Which of 14 crystals that contain yttrium has a density of states near the Fermi level of 0.305 states/eV per atom within 0.030 states/eV per atom? Candidates are calculated one after the other with PBEsol in SIESTA. Geometry relaxation had been carried out with r2SCAN and was not repeated here.

Candidates and their known mean atomic masses:

```
candidate	structure	mean atomic mass (u)
YGa3	Cu3Au type	74.5
LiY3Mg3Ag2	Amm2	62.5
YB6	Pm-3m	22.0
Y3Mg3Ag2Au	Amm2	83.6
Y3TiO6	P-62m	41.1
YC2	I4/mmm	37.6
YScSb	P4/nmm	85.2
YGaPt	P-62m	117.9
Y3Mg3CuAg2	Amm2	68.8
YGe3	Cmcm	76.7
Y3Mg3Ag2Hg	Amm2	84.0
YAg	CsCl type	98.4
Y4InAgHg2	R-3m	122.4
LuYZrTa	Pmm2	134.0
```

Among crystals that contain yttrium, a higher mean atomic mass has mostly been found together with a higher density of states near the Fermi level in earlier results. This trend is used to select candidates. The search starts with YGaPt, which gives 0.684 states/eV per atom. The result exceeds the target. The next candidate has a lower mean atomic mass: YGe3 (76.7 u), which gives 0.320 states/eV per atom. The result matches the target, which identifies this crystal as the one sought and ends the search.